At which thickness of a film with (110) faces does the band gap of CdS (zinc blende) come to 2.37 eV, within 0.04 eV? This is determined below with HSEsol in VASP. The geometries used here had been obtained beforehand by relaxation with PBE. The settings considered here are restricted to 4.1, 8.3, 12.4 and 16.5 Å.

At 8.3 Å, a value of 2.56 eV is obtained. The result exceeds the target. A second run, at 4.1 Å, is needed to establish the direction, and it gives 3.04 eV. The change moved the value away from the target. A run on the opposite side, at 12.4 Å, yields 2.36 eV. With this value, the target of 2.37 eV is met within the tolerance, so the search was ended after three runs.